Which of 10 crystals of space group Pnma that contain oxygen has a mean nearest-neighbour distance of 2.21 Å, within 0.03 Å? We calculate the mean nearest-neighbour distance one candidate at a time with SevenNet-0+D3(BJ) in SevenNet 0.13.0.

The candidates and their known mean atomic masses are as follows.

| candidate | mean atomic mass (u) |
|---|---|
| K2SnO3 | 40.82 |
| MgSiO3 | 20.08 |
| CaCO3 | 20.02 |
| TaAsO5 | 47.98 |
| Mg2SiO4 | 20.10 |
| BaO2 | 56.44 |
| LaInO3 | 60.35 |
| H3OF | 7.60 |
| NbAsO5 | 35.40 |
| Li3AsO4 | 19.97 |

Earlier results for crystals of space group Pnma that contain oxygen show that those with a higher mean atomic mass mostly have a larger mean nearest-neighbour distance. This guides the choice of candidates.

A first run on H3OF yields 1.12 Å. With the result too low, we turn to LaInO3, which has a higher mean atomic mass (60.35 u). Result: 2.22 Å. That matches the target of 2.21 Å, and the search among crystals stops here.